Using RPBE in SIESTA, we look for the pressure at which BN (zinc blende) has a volume per atom of 5.981 Å³, give or take 0.005 Å³. We can only run the calculation at 0, 2, 4 and 6 GPa.

The first run, at 0 GPa, gives 6.008 Å³. The value so far is too high. Since pressure lowers the volume per atom, the next setting to try is 4 GPa, which gave 5.945 Å³. A straight line through the last two runs reaches the target at about 1.7 GPa. The nearest available setting is 2 GPa, which gives 5.978 Å³. That is inside the tolerance for a target of 5.981 Å³, so we stop after three runs.

To keep things easy to follow, all runs are collected below in the order they were done.

```
pressure (GPa)  volume per atom (Å³)
0                              6.008
4                              5.945
2                              5.978
```